Task: set the biaxial strain in the (001) plane so that the c-axis product of resistivity and mean free path of LiAl (Fd-3m) is 55.935 ×10⁻¹⁶ Ω m², within 1.000 ×10⁻¹⁶ Ω m². Method: PBEsol. Program: the unnamed code. The choice of setting is limited to -2, -1, +1 and +2 %.

The search starts at +1 %. The result is 39.906 ×10⁻¹⁶ Ω m². Too low. With one run, the way to go is unclear. The second run, at -1 %, gives 27.326 ×10⁻¹⁶ Ω m². This moved away from the target. Going the other way, to +2 %, gives 55.385 ×10⁻¹⁶ Ω m². The result is close enough to the target. No further run is needed.